# Finding a crystal with a given minimum direct gap among crystals that contain aluminium

Exercise: which of 12 crystals that contain aluminium has a minimum direct gap of 4.1 eV, within 0.1 eV? The minimum direct gap is calculated with HSE06 in VASP, one candidate at a time. The atomic positions and cells had already been relaxed with r2SCAN. For every candidate we already know the mean atomic mass. The table gives it.

```
candidate   structure  mean atomic mass (u)
AlGa6InSb8      F-43m                  95.9
Y2ScAlO6       P4/mmm                  34.6
Al2TeSe4         I4/m                  71.1
AlGa3B2N6          Cm                  28.5
Al2Ga3Sb5         R3m                  87.2
AlGaInSb3        P3m1                  96.1
NaAlTeS          Pmm2                  52.4
Al4GaSb5         Imm2                  78.6
AlN          wurtzite                  20.5
Sr2NbAlO6      P4/mmm                  39.1
SrAl2C2         P-3m1                  33.1
Sc3Al2GaN6         Cm                  28.5
```

To choose, we look at earlier results for crystals that contain aluminium. There, a smaller minimum direct gap mostly goes with a higher mean atomic mass.

1. The first candidate is SrAl2C2. Its minimum direct gap comes out as 2.2 eV.
2. The result lies below the target. So we turn to AlN, which has a lower mean atomic mass of 20.5 u. Its value is 5.6 eV.
3. Too high. We move to a higher mean atomic mass and choose AlGa3B2N6 (28.5 u). This gives 4.1 eV.

This crystal is the one we were looking for.